### Screening of crystals that contain cadmium for a target volume per atom

This record covers a search among 15 crystals that contain cadmium for a volume per atom of 25.06 Å³ within 0.30 Å³. The volume per atom of each candidate was calculated individually, using Stillinger-Weber in LAMMPS.

For all candidates, the mean atomic mass was available beforehand, as listed below.

| candidate | structure | mean atomic mass (u) |
|---|---|---|
| Zn3CdTeS3 | Pmm2 | 66.54 |
| Cd6TeSe4S | P3m1 | 95.83 |
| Cd2HgSeS2 | Imm2 | 94.75 |
| CdHgS2 | P3m1 | 94.28 |
| CdHg7Te2S6 | P3m1 | 122.76 |
| Cd5Te3Se2 | Cm | 110.28 |
| CdZnS2 | P6_3mc | 60.48 |
| Cd3Se2S | Cm | 87.87 |
| Cd3TeS2 | I-4m2 | 88.16 |
| ZnCdTe2 | P-4m2 | 108.25 |
| ZnCd4S5 | Imm2 | 67.53 |
| Zn2CdHgSe2S2 | Pm | 83.23 |
| ZnCd3Se4 | Pm | 89.81 |
| Cd5Hg2S7 | R3m | 84.83 |
| Zn4CdSe4S | Imm2 | 72.19 |

Earlier results for crystals that contain cadmium showed that those with a higher mean atomic mass mostly had a larger volume per atom. This trend was used to choose the next candidate.

Zn4CdSe4S was calculated first. Its volume per atom came out at 23.15 Å³.

Too low. The next candidate, Zn2CdHgSe2S2, had a higher mean atomic mass (83.23 u) and gave 23.77 Å³.

A straight line through the last two results put the target at a mean atomic mass of about 106.20 u. Of the remaining candidates, ZnCdTe2 came nearest (108.25 u) and gave 31.05 Å³.

A straight-line estimate through the two latest results pointed to a mean atomic mass near 87.66 u. Among the candidates left, Cd3Se2S (87.87 u) was closest. Its result was 26.71 Å³.

The last two results, joined by a straight line, indicated a mean atomic mass of roughly 80.12 u. The next candidate was Cd5Hg2S7 (84.83 u), giving 24.92 Å³.

This crystal satisfied the criterion, and the search was closed.